The effective electron mass across crystals of space group I4mm: locating a target value

For 14 crystals of space group I4mm, the effective electron mass is computed candidate by candidate with PBEsol in VASP 6.6.1 until one reaches 0.504 mₑ within 0.020 mₑ.

From earlier calculations, the candidates have the following band gaps:

```
candidate     band gap (eV)
Na2TlAgO2             0.712
Cs2InAgBrCl5          0.589
Sr3NbGaO7             0.468
LuMgScO4              2.664
Cs3RbI2Br2            3.633
Th4SeS3O4             0.823
Mg2CdSnO4             0.785
Cs2AgBiI5Br           0.679
LaScPbO4              2.040
BaSr3Sb2O             0.675
Ba3ZrHfO7             3.208
HfTiPb3O7             1.328
MgSnPb3S5             0.382
BaLaAlO4              2.653
```

Candidates are ordered using a trend found earlier for crystals of space group I4mm, in which a larger band gap mostly goes with a larger effective electron mass.

For BaLaAlO4, the first candidate, the calculated effective electron mass is 0.598 mₑ. This is above the target, so the next candidate has a smaller band gap: LaScPbO4, with a band gap of 2.040 eV. It gives 0.485 mₑ. This is the crystal that was sought, and the search ends.